GeBiSbTe4 (single layer): finding the right biaxial strain in its plane for a target minimum direct gap

Take GeBiSbTe4 (single layer). Which biaxial strain in its plane gives it a minimum direct gap of 0.69 eV, to within 0.01 eV? We'll find out by running PBE in the unnamed plane-wave code. We can't pick any setting we like. We can run at -2, -1, 0, +1 and +2 %, and only there.

Start with 0 %. It comes out at 0.58 eV. That's too low. One run doesn't tell us which way to go. So we try +2 % next. It gives 0.44 eV. The straight line through the last two results reaches the target near −1.6 %. So next is −2 %, the closest we have. That gives 0.69 eV. Close enough to 0.69 eV. We can stop.